From 11 crystals of four elements, a crystal is to be identified whose bulk modulus is 76.3 GPa, within 5.0 GPa. The bulk modulus is obtained one candidate at a time from PET-OMAD-S+D3(BJ) calculations in UPET. The formation energy of each candidate is known from earlier calculations and is listed below.

| candidate | formation energy (eV/atom) |
|---|---|
| Mg3Zn4CdS8 (Pm) | -1.06 |
| Mg2ZnCdTe4 (P3m1) | -0.51 |
| AlAgSi2N4 (I-4) | -0.97 |
| Zn2Cd2TeS3 (P3m1) | -0.56 |
| BiSb3Te4Se2 (Pm) | -0.21 |
| Zn5CdTe3Se3 (P3m1) | -0.40 |
| Mo4TeSe4S3 (Pm) | -0.78 |
| Mg2SiSnN4 (I-4) | -0.94 |
| Al5In3As4P4 (P1) | -0.31 |
| MgZn5Te3S3 (P3m1) | -0.64 |
| ScAl2GaN4 (P-42m) | -1.32 |

The choice is guided by earlier results for crystals of four elements: where the formation energy is higher, the bulk modulus mostly takes a smaller value.

Starting with ScAl2GaN4, the calculated bulk modulus is 183.0 GPa.

The result lies above the target. The next choice is therefore Mo4TeSe4S3, whose formation energy of -0.78 eV/atom is higher. Its result is 74.5 GPa.

As this agrees with the target value of 76.3 GPa within the tolerance, this crystal is the one sought.